Among 12 crystals that contain bismuth, which has a Debye temperature of 124.6 K, within 10.0 K? To find out, we calculated the Debye temperature of one candidate at a time with MACE-MPA-0 in MACE. Earlier calculations give the mean nearest-neighbour distance of every candidate. These values are collected in the table below.

| candidate | mean nearest-neighbour distance (Å) |
|---|---|
| Sr2AlBiO6 (P4/mmm) | 2.12 |
| Mg4Bi2O (I4/mmm) | 2.39 |
| Zn2AgBiO4 (Pmc2_1) | 2.09 |
| Ba2ScBiO6 (Fm-3m) | 2.29 |
| RbBiSe2 (R-3m) | 3.12 |
| CsBi2 (cubic Laves) | 3.66 |
| Al3Ga4BiAs6 (I-4m2) | 2.50 |
| Y2BiSbO7 (Imma) | 2.13 |
| InBiC3N6 (R3c) | 1.43 |
| NiAuBi2 (P-3m1) | 2.76 |
| LaCeAu2Bi2Sb2 (Pmm2) | 3.11 |
| KSn2BiO6 (C2/m) | 2.11 |

Earlier results for crystals that contain bismuth show that those with a larger mean nearest-neighbour distance mostly have a lower Debye temperature. We use this to guide the choice of candidates.

The search begins with NiAuBi2. Its Debye temperature is 174.4 K.

Too high a value calls for a larger mean nearest-neighbour distance. The next candidate is LaCeAu2Bi2Sb2, at 3.11 Å, and it gives 180.6 K.

The rule of thumb fails for LaCeAu2Bi2Sb2, whose result lies further from the target. The mean nearest-neighbour distance alone does not determine the outcome, so we proceed with further candidates. Since the result is too high, we moved to a larger mean nearest-neighbour distance and calculated RbBiSe2 (3.12 Å), obtaining 180.4 K.

Since the result is too high, we moved to a larger mean nearest-neighbour distance and calculated CsBi2 (3.66 Å), obtaining 121.1 K.

The search is complete: this is the crystal being looked for.